The search looked for a longitudinal speed of sound of 6.178 km/s, within 0.200 km/s, among 11 crystals that contain aluminium. Each candidate was calculated in turn in UPET 0.3.1 at the PET-OMat-S level.

Values of mean nearest-neighbour distance from earlier calculations were available for all candidates and are given below.

\begin{tabular}{lr}
\hline
candidate & mean nearest-neighbour distance (Å) \\
\hline
TiNbAl2 (P4/mmm) & 2.84 \\
Sc3Al3In2N8 (Pm) & 1.99 \\
Al4CuRu (P4/mmm) & 2.52 \\
LiAlC2O6 (R-3) & 1.45 \\
Ba2LaAl3O9 (P-3m1) & 2.11 \\
AlGa3P2N2 (Cmm2) & 2.09 \\
Al2AgSn2Sb (P-6m2) & 2.92 \\
AlGaBi2 (P3m1) & 2.80 \\
Al6CoNi4Pt (P4/mmm) & 2.51 \\
Al2Ga2AsP3 (Fmm2) & 2.39 \\
AlTlAsP (Cc) & 2.48 \\
\hline
\end{tabular}

The choice of candidates followed earlier results for crystals that contain aluminium, in which a larger mean nearest-neighbour distance mostly came with a lower longitudinal speed of sound. For the first candidate, AlGa3P2N2, the result was 6.703 km/s. The value lay above the target, so Ba2LaAl3O9, with a larger mean nearest-neighbour distance (2.11 Å), followed. It gave 6.524 km/s. A candidate with a larger mean nearest-neighbour distance was needed because the result was too high. AlTlAsP, with 2.48 Å, gave 4.230 km/s. Since the value fell short of the target, the next candidate was Al2Ga2AsP3, with a smaller mean nearest-neighbour distance of 2.39 Å. Its result was 6.241 km/s. As this crystal met the target of 6.178 km/s, it was taken as the result of the search.